Here the search runs over 10 crystals of space group R3. The aim is a formation energy of −3.0513 eV/atom, within 0.1000 eV/atom, and each candidate is calculated separately with r2SCAN in the unnamed plane-wave code.

The table below lists the volume per atom of each candidate, as known from earlier calculations.

```
candidate   volume per atom (Å³)
ScAl2InO6                   10.0
TaWMoAs3                    16.6
MgZnGeSnO6                  10.6
LaAl2GaO6                   10.4
MgHfAl2O6                    9.7
Co3TeO6                     10.7
Ce2CdSnO6                   15.0
CaMgSn2O6                   12.2
Y3AlO6                      12.6
Mg2SiGeSe6                  21.9
```

The choice is guided by what earlier results show for crystals of space group R3: a larger volume per atom usually comes with a higher formation energy.

1. The search starts with MgZnGeSnO6. Its formation energy is −2.0252 eV/atom.
2. To bring the value down, we move to a smaller volume per atom and take MgHfAl2O6, at 9.7 Å³. The calculation gives −3.3217 eV/atom.
3. Joining the last two results by a straight line, we expect the target at a volume per atom of about 9.9 Å³. Among those left, ScAl2InO6 (10.0 Å³) is nearest and gives −3.0251 eV/atom.

Since the result is within the tolerance, the search has found its crystal.